The longitudinal speed of sound of 8 crystals that contain lithium is calculated one candidate at a time, with SevenNet-l3i5 in SevenNet, until one reaches 4.03 km/s within 0.08 km/s. The candidates and their known mean atomic mass are as follows.

| candidate | structure | mean atomic mass (u) |
|---|---|---|
| Li2Zn2AgAu | P-6m2 | 74.9 |
| SrLiAl | P6_3/mmc | 40.5 |
| NaLiTaNbO6 | C2 | 40.0 |
| LiSiBS4 | I-4 | 24.9 |
| Li2BiSbO6 | R3 | 44.1 |
| Li2NbBiO6 | P4/m | 41.2 |
| LiAg2AsO4 | I-42m | 45.2 |
| Na4LiF5 | R-3m | 19.4 |

Earlier results for crystals that contain lithium show that a higher mean atomic mass mostly goes with a lower longitudinal speed of sound. This guides the choice of candidates. LiSiBS4 is calculated first and gives 5.84 km/s. Too high. Next is a crystal with a higher mean atomic mass: Li2BiSbO6, at 44.1 u. It gives 4.03 km/s. The result is within the tolerance. This crystal is the one sought, found after two runs.